Among 11 crystals that contain copper, we seek one with a volume per atom of 10.70 Å³ within 0.60 Å³. The calculations use PBEsol as implemented in VASP, one candidate at a time. The following table gives the known mean atomic mass for all candidates.

\begin{tabular}{lr}
\hline
candidate & mean atomic mass (u) \\
\hline
Cu2Pt3 (P-3m1) & 142 \\
InCuTe2 (I-42d) & 108 \\
Pr2CuO4 (I4/mmm) & 58 \\
AlCuTe2 (P3m1) & 86 \\
BaCuSb (P6\_3/mmc) & 108 \\
SmCuO3 (cubic perovskite) & 52 \\
CuRh2Se4 (spinel) & 84 \\
Al2CuPt (P4/mmm) & 78 \\
Al4NiCuW2 (P4/mmm) & 75 \\
CuAuSn (I4/mmm) & 126 \\
InCuO2 (R3m) & 53 \\
\hline
\end{tabular}

In earlier results for crystals that contain copper, a higher mean atomic mass usually accompanies a larger volume per atom. Candidates are chosen with this in mind.

1. Al2CuPt is calculated first. The result is 13.67 Å³.
2. This exceeds the target. The next candidate has a lower mean atomic mass. We choose Pr2CuO4, with 58 u, which yields 12.79 Å³.
3. The value lies above the target, so we move to a lower mean atomic mass. SmCuO3 has 52 u and gives 10.71 Å³.

The search is complete after three runs, as this crystal meets the target within the tolerance.